## Y2ZrCdO6 (P2_1/c): finding the strain along [100] under uniaxial stress that gives the wanted band gap

This entry records a search over strain along [100] under uniaxial stress for Y2ZrCdO6 (P2_1/c). The target is a band gap of 1.941 eV, within 0.010 eV, and each run is a PBE calculation in GPAW. The available runs cover -3, -1.5, 0, +1.5 and +3 % and nothing in between.

Starting at 0 %, I obtain 2.014 eV. The value is too high. With a single run I cannot tell the direction, so I make a second run at +1.5 %, which gives 1.946 eV. That is close enough, so no further runs were needed.